We have 15 crystals of three elements and want one whose minimum optical phonon frequency is 189 cm⁻¹, give or take 6 cm⁻¹. The minimum optical phonon frequency is calculated with GPAW at the PBE level, one crystal at a time.

Before we begin, it helps to look at the bulk modulus of each candidate, known from earlier calculations.

```
candidate,bulk modulus (GPa)
TiTaRu2 (Heusler),233.8
Si5SnC6 (P31m),196.4
NbAg3S4 (P-43m),23.6
ScInN2 (R-3m),177.4
KInSn (half-Heusler),21.9
ZnHgSe2 (R3m),48.5
B2SbAs (P-4m2),112.2
K3SI (R3),10.1
Al3AsP2 (P3m1),77.2
HgZnTe2 (R3m),38.4
TaNbN2 (Imm2),326.4
KInBr2 (P-3m1),15.1
Zn2SeS (P-4m2),63.7
NbTlC2 (P6_3mc),101.9
Si2GeSn3 (P3m1),52.3
```

For crystals of three elements, earlier results suggest that the minimum optical phonon frequency is mostly higher where the bulk modulus is higher. This is our guide in choosing the next candidate.

First, Si2GeSn3: the calculation gives 43 cm⁻¹. The result is below the target, so the next candidate should have a higher bulk modulus. We choose TiTaRu2, with 233.8 GPa, and get 161 cm⁻¹. We are below the target, so we go to TaNbN2, whose bulk modulus is higher at 326.4 GPa. This gives 190 cm⁻¹. This is within the tolerance, so this crystal is the one we were looking for.